Using Quantum ESPRESSO 7.5 with PBEsol, we search for the biaxial strain in the (0001) plane giving LiNbO2 (P6_3/mmc) an electronic permittivity of 8.686, within 0.010. All crystal structures used here come from an earlier relaxation with PBE. The available settings are -1, -0.5, 0, +0.5 and +1 %, and runs are limited to these.

A first run at 0 % returns 8.616. Too low so far. To find the right direction, a second run at +1 % is made, giving 8.770. A straight line through the last two runs reaches the target at about +0.45 %. The nearest available setting is +0.5 %, which gives 8.693. With 8.693 at +0.5 %, the target of 8.686 is met after three runs.